Goal for Zr3HfO8 (P-42m): find the share of Zr replaced by Sn at which its band gap reaches 4.31 eV, within 0.20 eV. We calculate this with HSE06@PBE in GPAW. All geometries had been relaxed with PBE before this step. The available settings are limited to 0, 33.3, 66.7 and 100 %, and the answer must be sought among these.

Starting point 33.3 %, result 5.61 eV.

Above target. A second run at 66.7 % should show the direction. It gives 4.44 eV. This falls within the tolerance of the target, and the search ends after two runs.